Finding a crystal of chosen density among crystals of space group Pm

Calculations with r2SCAN in GPAW are run on one candidate at a time to find which of 10 crystals of space group Pm has a density of 4.962 g/cm³, within 0.200 g/cm³.

The table gives the known mean atomic mass for every candidate.

```json
[
  {"candidate": "Y3Sc3FeSbP", "mean atomic mass (u)": 68},
  {"candidate": "Ba2SrTi3O9", "mean atomic mass (u)": 43},
  {"candidate": "Al6As5P", "mean atomic mass (u)": 47},
  {"candidate": "In3Ag3SnSb", "mean atomic mass (u)": 114},
  {"candidate": "Hf3NiSi4", "mean atomic mass (u)": 88},
  {"candidate": "InCu3Ag2Sn2", "mean atomic mass (u)": 95},
  {"candidate": "RbAuH2S2", "mean atomic mass (u)": 58},
  {"candidate": "AlInSbAs", "mean atomic mass (u)": 85},
  {"candidate": "K2GeSnI6", "mean atomic mass (u)": 103},
  {"candidate": "Si3C3N8", "mean atomic mass (u)": 17}
]
```

The choice is guided by earlier results for crystals of space group Pm: where the mean atomic mass is higher, the density is mostly higher too.

Starting with In3Ag3SnSb, the calculated density is 7.918 g/cm³. As the value is above the target, Y3Sc3FeSbP is chosen next for its lower mean atomic mass of 68 u. It yields 4.950 g/cm³. The search ends with this crystal, which meets the target after two runs.